Using MACE-MPA-0 in MACE, we searched for the biaxial strain in the (100) plane giving a mean nearest-neighbour distance of 2.3697 Å for NiPtSi2 (Pmn2_1), to within 0.0004 Å. The available runs covered -1.6, -0.8, 0, +0.8 and +1.6 % and no other settings.

A first run at 0 % gave 2.3674 Å. The result so far was too low. It is known that stretching a crystal usually moves its atoms apart, so +1.6 % was chosen next and gave 2.3724 Å. From a straight line through the last two points, the target lay at about +0.74 %. The run at +0.8 %, the nearest setting, gave 2.3697 Å. This met the target of 2.3697 Å within the tolerance after three runs in total.